**Dependence of the minimum direct gap of GaN (wurtzite) on biaxial strain in the (0001) plane**

For GaN (wurtzite), the biaxial strain in the (0001) plane is varied until the minimum direct gap is within 0.007 eV of 1.962 eV. All runs use PBE in FLEUR MaX-R8.1. Before the property calculations, each structure was relaxed with PBEsol. No runs are provided outside the set -1, -0.5, 0, +0.5 and +1 %.

At +1 %, the first calculation yields 1.859 eV. 0 % is run second. The first run used an extreme setting and gave too low a value, which leaves only settings on one side. The value for 0 % is 1.957 eV. With 1.957 eV at 0 %, the target of 1.962 eV is met after two runs.